The search concerns 9 crystals that contain tungsten, and the goal is a mean nearest-neighbour distance of 2.153 Å, within 0.010 Å. With PBE in VASP 6.6.1, the candidates are calculated one at a time.

Each candidate's mean atomic mass is known beforehand and appears in the table below.

\begin{tabular}{lr}
\hline
candidate & mean atomic mass (u) \\
\hline
VWN2 (P4/mmm) & 66 \\
WMoTeO9 (P3m1) & 46 \\
W2Si3Ge (P4mm) & 87 \\
CrW3O12 (R-3) & 50 \\
Ti3WO8 (C2/m) & 38 \\
ZrWO4F2 (Pmmm) & 47 \\
TiIr2WO8 (Pm) & 62 \\
ZrWB4 (P-6m2) & 53 \\
GaCuW2O8 (P2) & 52 \\
\hline
\end{tabular}

Among crystals that contain tungsten, a higher mean atomic mass has mostly gone together with a larger mean nearest-neighbour distance in earlier results, and the search makes use of this. Calculated first, TiIr2WO8 has a mean nearest-neighbour distance of 1.957 Å. Below the target as it is, this result calls for a crystal with a higher mean atomic mass. The choice falls on W2Si3Ge, with 87 u, which gives 2.609 Å. According to a straight line through the two most recent results, the target corresponds to a mean atomic mass of about 70 u. Of the crystals not yet calculated, VWN2, with 66 u, lies nearest, and it gives 2.121 Å. In this case the search yields no crystal that meets the requirement. According to the calculations and the rule that directed the choice of candidates, the mean atomic mass sought lies between 66 u and 87 u. None of the untried crystals has a value there. The closest of the results, 2.121 Å, was obtained for VWN2 in the course of three runs.